Exercise: at which biaxial strain in the (0001) plane does the band gap of LiCoO2 (R-3m) reach 4.030 eV, within 0.004 eV? We answer this with HSE06 calculations in the unnamed code. Before the calculations, each structure was relaxed using PBE. Consider only 0, +1, +2 and +3 %, since runs at any other setting are not possible here.

Start with 0 %. The result is 4.088 eV. At the outermost setting the value is too high. The remaining candidates all lie on one side, and the next is +2 %. This run gives 4.031 eV. Since this agrees with the target 4.030 eV within the tolerance, the search stops here.